Using GPAW at the r2SCAN level, we looked for a crystal among 10 crystals of space group P4mm whose effective electron mass is 0.310 mₑ, within 0.007 mₑ, one calculation at a time. The minimum direct gap of each candidate is already known from earlier calculations:

| candidate | minimum direct gap (eV) |
|---|---|
| MgZrO3 | 3.280 |
| MgSnO3 | 2.036 |
| ZrSnO3 | 2.425 |
| ZrHfSn2O6 | 2.386 |
| ZrHfGe2O6 | 2.169 |
| SnPbCl2F2 | 3.500 |
| ZrSnPb2O6 | 3.032 |
| NaPb2BiO6 | 1.140 |
| YSc2InN4 | 0.809 |
| YScIn2N4 | 1.075 |

The choice is guided by earlier results for crystals of space group P4mm: in these, a larger minimum direct gap usually comes with a larger effective electron mass. For ZrSnO3, the first candidate, the effective electron mass is 0.333 mₑ. Too high. A smaller minimum direct gap should help, so ZrHfGe2O6 (2.169 eV) comes next, giving 0.527 mₑ. The rule of thumb fails for ZrHfGe2O6, whose result moved away from the target. Clearly the minimum direct gap is not the whole story, and the search continues. To lower the result, we chose YScIn2N4, whose minimum direct gap is smaller (1.075 eV). This gives 0.343 mₑ. From the last two runs, a linear estimate points to a minimum direct gap of about 0.879 eV. YSc2InN4, with 0.809 eV, is closest among the rest and yields 0.312 mₑ. That identifies the crystal sought, and no further candidates are needed.